A crystal with a set mean nearest-neighbour distance among crystals of three elements

Search over 15 crystals of three elements. Target mean nearest-neighbour distance: 2.4764 Å within 0.0400 Å. Each candidate is a separate MACE-MPA-0 calculation in MACE. Each candidate's mean atomic mass is known in advance:

```json
[
  {"candidate": "Cd3Se2S (R3)", "mean atomic mass (u)": 88},
  {"candidate": "Sc5PN4 (I4/m)", "mean atomic mass (u)": 31},
  {"candidate": "Sc3InC (Pm-3m)", "mean atomic mass (u)": 52},
  {"candidate": "Mg4Zn3O7 (R3m)", "mean atomic mass (u)": 29},
  {"candidate": "Zr3HfO8 (R-3m)", "mean atomic mass (u)": 48},
  {"candidate": "TiCu2Au (P4/mmm)", "mean atomic mass (u)": 93},
  {"candidate": "HfSiO4 (P2)", "mean atomic mass (u)": 45},
  {"candidate": "Nb2GeO6 (R3)", "mean atomic mass (u)": 39},
  {"candidate": "TiSi2O6 (C2)", "mean atomic mass (u)": 22},
  {"candidate": "MnFeNi2 (P4mm)", "mean atomic mass (u)": 57},
  {"candidate": "In4Cu7Au (P2/m)", "mean atomic mass (u)": 92},
  {"candidate": "VMoSi (half-Heusler)", "mean atomic mass (u)": 58},
  {"candidate": "Cu2SiS3 (Cc)", "mean atomic mass (u)": 42},
  {"candidate": "CoWMo2 (C2/m)", "mean atomic mass (u)": 109},
  {"candidate": "HfSnS4 (Pc)", "mean atomic mass (u)": 71}
]
```

Among crystals of three elements, a higher mean atomic mass mostly goes with a larger mean nearest-neighbour distance. This is known from earlier results. The search uses it to pick candidates.

The search starts with Cd3Se2S, which gives 2.6315 Å.

The value is too high, so the search moves to a lower mean atomic mass. HfSnS4 has 71 u, and its result is 2.5537 Å.

Drawing a straight line through the last two results gives a mean atomic mass of about 54 u. Sc3InC, at 52 u, is the nearest candidate left. Its result is 2.4585 Å.

This crystal fits. The search is complete after three runs.